### Finding the biaxial strain in the (0001) plane that gives AlInP2 (P3m1) the wanted density

The goal is a density of 3.59 g/cm³ for AlInP2 (P3m1), within 0.01 g/cm³. We vary the biaxial strain in the (0001) plane and calculate each setting with MACE-MPA-0 in MACE. We pick the answer from -1.6, -0.8, 0, +0.8 and +1.6 %, because those are the only settings we can run.

We begin with −1.6 %, which gives 3.67 g/cm³.

With the value too high, we turn to 0 %, because stretching a crystal usually lowers its density. This run gives 3.59 g/cm³.

With this result inside the tolerance, the search is complete.